Finding a crystal with a chosen maximum zone-centre phonon frequency without LO shift among crystals that contain hafnium

This part records a search among 12 crystals that contain hafnium for a maximum zone-centre phonon frequency without LO shift of 820 cm⁻¹, within 20 cm⁻¹. Each candidate was calculated on its own with MACE-MPA-0 in MACE. The table below gives the known mean atomic mass of every candidate.

```
candidate              mean atomic mass (u)
Hf3Ta5C8 (R-3m)                        96.0
HfPtSi (half-Heusler)                 133.9
Ca2ZrHfO6 (Fm-3m)                      44.6
HfNbGe2O8 (I-4m2)                      45.4
Zr3HfS8 (Pm)                           59.1
Hf3Nb2S10 (I4/mmm)                     69.5
HfTiO4 (Cmmm)                          48.4
CaHf2PbO6 (P4mm)                       70.0
Sr2HfGeO6 (Fm-3m)                      52.2
Hf2Ag (I4/mmm)                        155.0
Ca2HfTiO6 (P4/mmm)                     40.3
HfMo3N4 (P4/mmm)                       65.3
```

In my earlier results for crystals that contain hafnium, those with a higher mean atomic mass mostly have a lower maximum zone-centre phonon frequency without LO shift. I used this to guide the choice, but only within crystals that contain hafnium.

The search began with Zr3HfS8, which gave a maximum zone-centre phonon frequency without LO shift of 329 cm⁻¹.

Since the result was too low, the next candidate needed a lower mean atomic mass. I chose Ca2HfTiO6, with 40.3 u, and got 824 cm⁻¹.

This crystal is the one I was looking for, so the search ends here.